For Mo4Te3Se5 (Pm), the biaxial strain in the (001) plane required for a density of 7.348 g/cm³ within 0.007 g/cm³ is located by successive SevenNet-0+D3(BJ) runs in SevenNet. Calculations are available only at the following settings: -1.5, -1, -0.5 and 0 %.

Starting at 0 %, the calculation returns 7.301 g/cm³.

It is known that stretching a crystal usually lowers its density. As the value so far is too low, the search moves to -0.5 %, which gives 7.346 g/cm³. This meets the target of 7.348 g/cm³ within tolerance, and the search stops.